## Matching a target volume per atom within crystals of space group P-3m1

We are looking for a crystal among 13 crystals of space group P-3m1 with a volume per atom of 16.392 Å³, give or take 0.400 Å³. Each candidate is calculated in turn with PBE in VASP 6.6.1.

The table below gives the mean atomic mass of each candidate, which is known beforehand.

```
candidate	mean atomic mass (u)
Ba2SrO3	68
CuAu5Sn6	147
CrWSb2	120
Ru2Ge3	84
ZnCu2SnO4	47
WMoC2	76
Lu2Ge2O5	64
Co3B	47
La2O3	65
NdTaFe4	91
NiPtTe2	127
SrMn6B4	42
NiCu3Ir2	106
```

Among crystals of space group P-3m1, a higher mean atomic mass has mostly gone together with a larger volume per atom in earlier results, which helps guide the choice here. Starting with CrWSb2, we get 20.966 Å³. That is too high. The next candidate, Ru2Ge3, has a lower mean atomic mass (84 u) and gives 16.092 Å³. The result falls inside the tolerance, so this crystal is the one we were after.